Which of 13 crystals of space group R3m has a minimum optical phonon frequency of 86.33 cm⁻¹, within 4.00 cm⁻¹? The minimum optical phonon frequency is calculated for one candidate at a time with PET-OMat-S in UPET 0.3.1.

Earlier calculations provide the volume per atom of every candidate. The table shows them.

```
candidate   volume per atom (Å³)
CoNi4AgSn2                14.015
ZnAl4As4Se                23.584
Si5GeC4                   12.691
HfVWC2                    12.115
NiAgPI                    21.066
Co2Pt2SnSb                18.997
Si3C                      14.837
AlB4P4N                   11.711
GaInBiP                   29.766
BSbP2                     19.654
Cd4HgSe4S                 29.302
Pb7Se3S4                  28.305
Co2NiPd2                  12.813
```

The candidates are crystals of space group R3m. In earlier results for such crystals, a larger volume per atom mostly went with a lower minimum optical phonon frequency. This rule guides the search.

GaInBiP goes first and gives 39.22 cm⁻¹. The value is too low. So the next pick is NiAgPI, whose volume per atom is smaller, at 21.066 Å³. It gives 21.52 cm⁻¹. NiAgPI moved the result the wrong way despite its volume per atom. The volume per atom does not decide everything. The search continues. To bring the value up, I pick AlB4P4N, with a smaller volume per atom (11.711 Å³), and get 126.21 cm⁻¹. By a straight line through the last two results, the target lies near a volume per atom of 15.275 Å³. Si3C comes closest among the rest (14.837 Å³) and gives 153.51 cm⁻¹. The rule of thumb fails for Si3C, since the result moved away from the target. More than the volume per atom plays a role. The search goes on. To bring the value down, BSbP2 is calculated next, with a larger volume per atom of 19.654 Å³. It yields 89.09 cm⁻¹. This is the crystal sought. The search took five runs.